**Worked example: choosing from crystals of space group Amm2 by Young's modulus**

Among 12 crystals of space group Amm2, which one has a Young's modulus equal to 470.90 GPa, to within 20.00 GPa? We answer this by calculating the Young's modulus of candidates in turn, using PBEsol in the unnamed code. The following table lists the volume per atom of the candidates, as found in earlier calculations.

| candidate | volume per atom (Å³) |
|---|---|
| V2Si3Ge | 12.9 |
| TiAl4Mo | 15.2 |
| VW2CN2 | 9.6 |
| VMnB2 | 8.4 |
| V2CrRh5 | 13.1 |
| Al2In2SbAs3 | 26.9 |
| ScVPb2O6 | 13.4 |
| Mo2SiGe3 | 14.4 |
| Th2Al5Pt | 20.4 |
| Ta2WN3 | 10.4 |
| ScNbPb2O6 | 13.7 |
| ScTaPb2O6 | 13.6 |

For crystals of space group Amm2, earlier results indicate that the Young's modulus is mostly lower where the volume per atom is larger. We let this steer the search. Take Al2In2SbAs3 first. Its calculated Young's modulus is 75.05 GPa. The result is below the target. The next candidate should have a smaller volume per atom, and TiAl4Mo, at 15.2 Å³, gives 152.63 GPa. The target has not been reached, and so the next choice is VMnB2, with a smaller volume per atom (8.4 Å³). This gives 483.60 GPa. This is the crystal that meets the target of 470.90 GPa, and we stop after three runs.